The question here is at which pressure the minimum direct gap of GaCuO2 (R-3m) comes to 3.39 eV, to within 0.02 eV. Calculations with r2SCANh in the unnamed plane-wave code are used to find it. The crystal structures used here had been relaxed beforehand with r2SCAN. We are restricted here to a fixed set of settings, namely 0, 2.5, 5, 7.5 and 10 GPa.

At 0 GPa, the first calculation yields 3.29 eV. Since the first run sat at an extreme setting and gave too low a value, only one direction is left to search. The next run used 2.5 GPa. It gave 3.38 eV. That lies close enough to the target of 3.39 eV, and the search is complete after two runs.